Finding the thickness of a film with (110) faces that gives GaP (zinc blende) a chosen minimum direct gap

Here we search for one setting. What thickness of a film with (110) faces brings the minimum direct gap of GaP (zinc blende) to 2.025 eV? We accept any result within 0.010 eV. The runs use GPAW with r2SCAN. The crystal structures were relaxed beforehand, with PBEsol. Runs are possible at 3.8, 7.7, 11.5 and 15.4 Å, and at no other setting.

The first run is at 7.7 Å. It gives 2.129 eV. The result lies above the target. One run gives no direction, so we test 15.4 Å. That gives 2.027 eV. This is within the tolerance, and the search ends. In total we made two runs.